Using GPAW with GLLB-SC, the band gap is calculated for candidates from 11 crystals of three elements, one at a time, until one reaches 1.87 eV within 0.20 eV. Each structure had already been relaxed with LDA, and these calculations were performed on the resulting geometries.

Each candidate's mean atomic mass is known beforehand and is given in the table below.

| candidate | structure | mean atomic mass (u) |
|---|---|---|
| LiNbO3 | R3c | 29.6 |
| Zn2CdSe3 | P3m1 | 80.0 |
| Ga2AsP | R3m | 61.3 |
| MgHgSe2 | P3m1 | 95.7 |
| CdSnO3 | R-3 | 55.8 |
| Al3AsP2 | P3m1 | 36.3 |
| ZnGeAs2 | I-42d | 72.0 |
| MgSiN2 | Pna2_1 | 20.1 |
| Y3In5N8 | Cmm2 | 59.6 |
| Ag3SbS3 | R3c | 77.4 |
| InAlN2 | Pmn2_1 | 42.5 |

Among crystals of three elements, a higher mean atomic mass has mostly gone with a smaller band gap in earlier results. This trend is used to choose which candidate to try.

First to be calculated is Y3In5N8, with a band gap of 2.15 eV. The result lies above the target. The next choice, ZnGeAs2, has a higher mean atomic mass of 72.0 u and gives 0.76 eV. A straight line through the two most recent results gives an estimated mean atomic mass of 62.1 u for the target. Ga2AsP, whose mean atomic mass of 61.3 u is the nearest available, gives 2.03 eV. This crystal is therefore the one being looked for.